The question is at which strain along [010] under uniaxial stress the volume per atom of CsSc3Au2Te6 (C2/m) reaches 28.700 Å³, within 0.020 Å³. We answer it with LDA calculations in VASP 6.6.1. Runs exist for -1.5, -0.75, 0, +0.75 and +1.5 %. Those are the only settings we can pick from.

Our first setting is 0 %, and it gives 28.814 Å³. The current value is too high. It is known that stretching a crystal usually gives it more volume. Following that, the next setting is -0.75 %, with a result of 28.695 Å³. This result is within the tolerance, which ends the search.